I want to find the pressure at which Si2Ge5Sn (R3m) has a density of 4.75 g/cm³, within 0.01 g/cm³. For this I use PBE in CP2K 2026.2. Keep in mind that the only settings I am able to compute are 0, 1.5, 3 and 4.5 GPa.

I begin at 0 GPa, which gives 4.54 g/cm³. I have a value that is too low. Because pressure raises the density, the next setting to try is 1.5 GPa, and it yields 4.65 g/cm³. The linear estimate from the last two runs is about 2.9 GPa. The nearest setting I can use is 3 GPa, and there I obtain 4.75 g/cm³. That is within the tolerance, so I stop here.